The question here is at which biaxial strain in the (001) plane the band gap of Si5GeN8 (Pm) reaches 3.44 eV, within 0.03 eV, and we answer it with PBE calculations in VASP. Because runs can only be done at -3, -1.5, 0, +1.5 and +3 %, the question has to be settled at one of these settings.

The first run, at +1.5 %, gives 3.70 eV. The value is too high, and one run cannot show which direction helps, so we add a run at +3 %, giving 3.42 eV.

This meets the tolerance, and the search is finished. If we interpolate between the runs, the value would be exactly 3.44 eV at roughly +2.89 %.